Mean nearest-neighbour distance of Si4Sn (R3m) as a function of biaxial strain in the (0001) plane

Target: a mean nearest-neighbour distance of 2.388 Å for Si4Sn (R3m), to within 0.001 Å. Variable: biaxial strain in the (0001) plane. Calculations: PBEsol, the unnamed code. Calculations are available only at -0.75, 0, +0.75 and +1.5 %.

The search begins at 0 % with a result of 2.393 Å. It is known that stretching a crystal usually moves its atoms apart. As the value so far is too high, the search continued with −0.75 %. The result was 2.388 Å. This satisfies the tolerance for the target value 2.388 Å, and the search ends after two runs.